## Search over biaxial strain in the (11-20) plane for a set in-plane stress of ZrNb2MoN4 (P-3m1)

The question is which biaxial strain in the (11-20) plane brings the in-plane stress of ZrNb2MoN4 (P-3m1) to −5.57 GPa, within 1.00 GPa. Calculations with PET-OMAD-S in UPET 0.3.1 answer it. Runs are possible only at -2, -1, +1 and +2 %.

Run one is at +2 %. It gives 11.77 GPa.

The value so far is too high. It is known that more stretching needs more tensile stress. This points to +1 %. The run there gave 5.97 GPa.

The linear estimate from the last two runs is about −1.0 %. The closest setting on offer is −1 %. The result is −5.75 GPa.

This meets the target of −5.57 GPa within the tolerance. The search stops after three runs.